The task is to find the pressure that gives RbLaCuO3 (Imm2) a mean nearest-neighbour distance of 2.1228 Å, to within 0.0010 Å. The runs use PW91 in SIESTA. Calculations are available only at the following settings: 0, 2, 4, 6 and 8 GPa.

A first calculation at 0 GPa yields 2.1420 Å.

The value so far is too high. Since pressure usually brings the atoms closer together, the next run moves to 2 GPa, which gives 2.1342 Å.

Drawing a straight line through the last two results puts the target near 4.9 GPa. At the nearest setting, 4 GPa, the result is 2.1266 Å.

The last step went the right way but not far enough, so 6 GPa comes next. It gives 2.1194 Å.

No available setting reaches the tolerance. The results for 4 GPa and 6 GPa, which are neighbours, lie on either side of the target of 2.1228 Å. Choosing the closer one gives 6 GPa with 2.1194 Å. On a straight line between them the target lies at about 5.1 GPa.

All runs from this section are collected in the following table in the order they were carried out.

| pressure (GPa) | mean nearest-neighbour distance (Å) |
|---|---|
| 0 | 2.1420 |
| 2 | 2.1342 |
| 4 | 2.1266 |
| 6 | 2.1194 |